## Effect of pressure on the lattice parameter b of Ge5Sn (Cm)

At which pressure does the lattice parameter b of Ge5Sn (Cm) reach 4.096 Å, within 0.002 Å? Calculations with PET-MAD-S 1.6 in UPET answer this. Values are available at 0, 0.5, 1, 1.5 and 2 GPa. Other settings have no entries.

The search begins at 0 GPa, with a result of 4.115 Å.
So far the result is too high. We know that pressure usually shortens the lattice parameters. This points to 0.5 GPa, which gives 4.103 Å.
By a straight line through the last two points, the target lies at about 0.79 GPa. Nearest setting: 1 GPa. Result: 4.091 Å.
The results for 0.5 GPa and 1 GPa lie on either side of 4.096 Å. No setting lies between them. Neither result is within the tolerance. The best one is 1 GPa, which gives 4.091 Å. A straight line gives about 0.79 GPa for the target.